Calculations with PBEsol in Quantum ESPRESSO are used to find the strain along [010] under uniaxial stress at which TiVO4 (P2_1/m) has a volume per atom of 15.603 Å³, to within 0.020 Å³. No settings other than -3, -2, -1 and 0 % were considered in the runs.

The first calculation, at 0 %, results in 15.917 Å³. It is known that stretching a crystal usually gives it more volume. As the current value is too high, -2 % is run next and gives 15.711 Å³. A linear estimate from the last two runs places the target at about -3.0 %, so the nearest available setting, -3 %, is used. It gives 15.603 Å³. This result lies within the tolerance, so no further runs are made.